Using PBE+D3(BJ) in GPAW, the ionisation energy is calculated for candidates from 11 films with (110) faces in turn until one lies within 0.060 eV of 5.208 eV. Geometries come from a prior relaxation with PBE. The table lists the band gap of each candidate, taken from earlier calculations.

```
candidate	crystal structure	film	band gap (eV)
CdS(110)	zinc blende	10.5 Å	1.53
GaBi(110)	zinc blende	4.6 Å	0.63
InP(110)	zinc blende	12.6 Å	1.00
ZnTe(110)	zinc blende	4.4 Å	2.33
SiS2(110)	I-42d	10.0 Å	2.45
HgSe(110)	zinc blende	11.1 Å	0.36
GaN(110)	zinc blende	9.6 Å	1.53
LiZnP(110)	half-Heusler	10.2 Å	1.19
In2SbP(110)	–	9 Å, P at the surface	0.52
AlSb(110)	zinc blende	13.2 Å	0.72
SiC(110)	zinc blende	4.6 Å, H-capped	2.72
```

The choice is guided by earlier results for films with (110) faces: a higher ionisation energy is mostly found where the band gap is larger.

1. For the first candidate, AlSb(110), the ionisation energy comes out as 4.839 eV.
2. The result is too low, so the next candidate has a larger band gap: InP(110), at 1.00 eV. It gives 5.198 eV.

This crystal is the one that was looked for, and the search ends here.